The aim of this part is to find the biaxial strain in the (001) plane at which the Fermi velocity of VGa (Cmcm) reaches 2.714 ×10⁵ m/s, to within 0.010 ×10⁵ m/s, using PBEsol calculations in FLEUR. The crystal structures used here had already been relaxed with r2SCAN before these calculations were carried out. Only the settings -1.5, -0.75, 0, +0.75 and +1.5 % were available for the runs.

A first run was made at +1.5 % and gave 2.575 ×10⁵ m/s. A value below the target was obtained in the first run, which used a setting at one end of the range. The search is therefore continued on the one remaining side, with 0 %. The result is 2.660 ×10⁵ m/s.

From a linear estimate based on the last two runs, the target should be reached at about -0.95 %. Running at the nearest available setting, -0.75 %, gives 2.720 ×10⁵ m/s. That is within the tolerance, so this run concluded the search.